This section asks which strain along [1-100] under uniaxial stress gives ZnCdTeSe (P3m1) a minimum direct gap of 0.769 eV, within 0.009 eV, and answers it with RPBE calculations in Quantum ESPRESSO. Relaxation of the crystal structures had been done with PBE before the present calculations. Calculations can be done at -4.5, -3, -1.5 and 0 % and at no other setting.

Starting at 0 %, the result is 0.790 eV. A value that is too high at the outermost setting leaves a single direction open. The search therefore continues with −1.5 % and obtains 0.743 eV. No available setting meets the target. The target of 0.769 eV falls between the results of the neighbours −1.5 % and 0 %, neither of which is close enough, and the nearer one is 0 % at 0.790 eV. Linear interpolation places the target at about −0.7 %.